The aim is an electron affinity of 5.321 eV (within 0.200 eV) among 15 films with (110) faces. r2SCAN calculations in VASP 6.6.1 treat one candidate at a time. Crystal structures were relaxed beforehand with LDA. The table below lists the band gap of each candidate, known from earlier calculations.

```
candidate       crystal structure                     film  band gap (eV)
CsRb2Cl3(110)                   –   8 Å, Rb at the surface            5.1
AlSb(110)             zinc blende                   19.5 Å            0.8
Si6SbN5O3(110)                  –  14 Å, Sb at the surface            0.8
SiO2(110)                  C222_1                    4.3 Å            6.4
HfO2(110)                  rutile                   13.5 Å            4.2
RbBr(110)               CsCl type                   22.4 Å            4.7
CsAg2Cl3(110)                   –   8 Å, Ag at the surface            1.2
TiO2(110)                P4_2/mnm                    6.4 Å            2.8
Pb5SeS4(110)               I4/mmm                   11.8 Å            1.3
BP(110)                         –    8 Å, P at the surface            0.7
CsCl(110)                       –   8 Å, Cs at the surface            5.2
InSb(110)             zinc blende                   11.4 Å            0.8
NbBO4(110)               I4_1/amd                    8.7 Å            3.2
ZrSnS4(110)                  Imma                    5.1 Å            1.3
CdO(110)              zinc blende                   10.6 Å            0.6
```

For films with (110) faces, earlier results show that a larger band gap mostly goes with a smaller electron affinity. This trend guides the choice of the next candidate. For HfO2(110), the first candidate, the calculated electron affinity is 3.416 eV. A smaller band gap is needed, and TiO2(110) (2.8 eV) is calculated next, returning 5.035 eV. Next is Pb5SeS4(110), whose band gap of 1.3 eV is smaller. Its result is 3.111 eV. With Pb5SeS4(110), the rule of thumb based on band gap fails, and the result moves away from the target. The search continues. Since the value is too low, CdO(110) is tried next, having a smaller band gap of 0.6 eV. It yields 5.231 eV. The result matches the target of 5.321 eV, so this crystal is the one sought.